**Tuning the in-plane stress of C (P6_3/mmc) by biaxial strain in the (0001) plane**

My aim in this section is to find the biaxial strain in the (0001) plane at which C (P6_3/mmc) attains an in-plane stress of 9.625 GPa, to within 1.000 GPa. The calculations were done with r2SCAN+rVV10, using VASP 6.6.1. Calculations are available only at the following settings: -1, -0.5, +0.5 and +1 %.

The run at -0.5 %, with which I began, gives -6.622 GPa.
It is known that more stretching needs more tensile stress. With the current value too low, this points me towards +0.5 %, where the result is 6.289 GPa.
I continued in the same direction, to +1 %, since the previous step had not gone far enough. The result there is 12.268 GPa.
Between +0.5 % and +1 %, which are adjacent among the available settings, the result passes through 9.625 GPa, but neither setting gives a value within the tolerance. I therefore report +1 % as the closest, with 12.268 GPa. Linear interpolation places the target at about +0.78 %.